The strain along [001] under uniaxial stress that brings the uniaxial stress of Si3GeSn2 (Imm2) to 1.499 GPa ± 0.100 GPa is sought, using r2SCAN in VASP. The answer must come from runs at -1.6, -0.8, +0.8 and +1.6 %, since these are the only settings that can be computed.

At -0.8 %, the result is -0.695 GPa. The value is too low. Since more stretching needs more tensile stress, the next run uses +1.6 %, which gives 1.481 GPa. The result lies within the tolerance, and no further runs are needed.